## A crystal with the wanted shear modulus among crystals with the Heusler structure that contain nickel

Among 8 crystals with the Heusler structure that contain nickel, I look for one with a shear modulus of 72 GPa, within 1 GPa, calculating one candidate at a time with PBEsol in GPAW. The formation energy of each candidate is known from earlier calculations and appears in the table below.

| candidate | formation energy (eV/atom) |
|---|---|
| ZnNi2Ge | −0.2875 |
| Ni2AgGe | −0.0501 |
| ZnNi2Cu | −0.1251 |
| MgNi2Sn | −0.3062 |
| LiGa2Ni | −0.4069 |
| AlGaNi2 | −0.5454 |
| TiAlNi2 | −0.6394 |
| Al2NiRu | −0.6669 |

For crystals with the Heusler structure that contain nickel, earlier results show the shear modulus mostly falling as the formation energy rises. I use this to pick the next candidate.

For Ni2AgGe, the first candidate, the shear modulus comes out at 10 GPa. Too low, so I move to a lower formation energy. TiAlNi2 has −0.6394 eV/atom and comes out at 72 GPa. It falls within the tolerance, so this crystal is the one, found after two runs.